Determination of the biaxial strain in the (0001) plane that gives NiMoP2 (P-3m1) a prescribed mean nearest-neighbour distance

The mean nearest-neighbour distance of NiMoP2 (P-3m1) depends on the biaxial strain in the (0001) plane. The setting at which it reaches 2.334 Å, within 0.001 Å, is located here by calculations with MACE-MPA-0 in MACE. Only the settings -1.6, -0.8, 0, +0.8 and +1.6 % are accessible to calculation.

The search begins at -0.8 %, where the value obtained is 2.322 Å.

The value obtained so far is too low. Since stretching a crystal usually moves its atoms apart, the next run is made at +0.8 %, which gives 2.334 Å. The result is thus close enough to the target, and the search is complete after two runs.